We look for a density of 3.59 g/cm³, within 0.10 g/cm³, among 14 crystals of space group C222_1 that contain oxygen. Each candidate is calculated separately. The method is SevenNet-0, the program SevenNet 0.13.0.

For each candidate we already know the mean atomic mass:

<table>
<tr><th>candidate</th><th>mean atomic mass (u)</th></tr>
<tr><td>GeO2</td><td>34.88</td></tr>
<tr><td>TiO2</td><td>26.62</td></tr>
<tr><td>Y3TaO7</td><td>50.88</td></tr>
<tr><td>SiPbO4</td><td>49.88</td></tr>
<tr><td>HfSiO4</td><td>45.10</td></tr>
<tr><td>ZrSiO4</td><td>30.55</td></tr>
<tr><td>SnSiO4</td><td>35.13</td></tr>
<tr><td>Na2ZnGeO4</td><td>31.00</td></tr>
<tr><td>TiSiO4</td><td>23.32</td></tr>
<tr><td>AlPO4</td><td>20.33</td></tr>
<tr><td>SiO2</td><td>20.03</td></tr>
<tr><td>Li2BeSiO4</td><td>14.37</td></tr>
<tr><td>MgZn2O3</td><td>33.84</td></tr>
<tr><td>GaPO4</td><td>27.45</td></tr>
</table>

Earlier results for crystals of space group C222_1 that contain oxygen show a pattern. Those with a higher mean atomic mass mostly have a higher density. We use this to choose the next candidate. We begin with SiO2 and obtain 2.11 g/cm³. The result is too low. A crystal with a higher mean atomic mass should help. We choose MgZn2O3, at 33.84 u, and get 4.54 g/cm³. The straight line through the last two results reaches the target at a mean atomic mass of about 28.44 u, and GaPO4 (27.45 u) is closest among those left. It gives 3.02 g/cm³. Linear estimate puts the mean atomic mass at about 29.85 u, so ZrSiO4 (30.55 u) is next. It gives 2.35 g/cm³. This goes against our guide. The result for ZrSiO4 is further from the target. Clearly the mean atomic mass does not decide everything. The search goes on. We need to go up, so we try a higher mean atomic mass: Na2ZnGeO4 at 31.00 u, which gives 3.65 g/cm³. With this crystal the search is complete.